We seek the biaxial strain in the (010) plane at which Cs2Pb2I3Br3 (Cmmm) has a minimum direct gap of 1.35 eV. A deviation of 0.01 eV is accepted. The minimum direct gap is calculated with PBEsol, using SIESTA. Calculations are available only at the following settings: -0.75, 0, +0.75 and +1.5 %.

A first calculation at +1.5 % yields 1.49 eV. The value from the first run is too high. That run used the outermost setting, so nothing lies further in that direction. We therefore turn to +0.75 %, and obtain 1.42 eV.

The last two runs define a straight line. It meets the target at roughly 0.00 %. The closest setting available is 0 %, with a result of 1.35 eV. This lies within the tolerance of the target, so the search ends.